## Finding the strain along [001] under uniaxial stress at which AlGa2N3 (Immm) reaches a target minimum direct gap

At what strain along [001] under uniaxial stress is the minimum direct gap of AlGa2N3 (Immm) 2.796 eV, to within 0.020 eV? We find out with HSE06@PBE calculations in GPAW 26.7.0. All structures were relaxed with r2SCAN before these calculations. Runs are possible only at -1, -0.5, 0, +0.5 and +1 %.

The first try uses 0 % and yields 2.636 eV. The value is too low. To learn which way it moves, we run at +0.5 % as well and obtain 2.553 eV. A straight line through the last two runs reaches the target near -0.96 %. The nearest available setting is -1 %, which gives 2.804 eV. This lies within the tolerance, so the search ends after three runs.